# Finding the biaxial strain in the (0001) plane at which Ga2O3 (R-3c) reaches a chosen minimum direct gap

For Ga2O3 (R-3c), the question is what biaxial strain in the (0001) plane gives a minimum direct gap of 2.67 eV, within 0.04 eV. Runs at different settings were calculated in SIESTA 5.4.2 with vdW-DF. A separate method, r2SCAN, was used to relax the crystal structures before these calculations were made. Calculations can only be carried out at the following settings: -2.4, -1.2, 0, +1.2 and +2.4 %.

The first run, at +1.2 %, gives 2.99 eV. The value is above the target. Since a single run does not show the direction, a second run at +2.4 % is needed, and it gives 2.67 eV. This result is close enough to the target of 2.67 eV, and the search stops after two runs.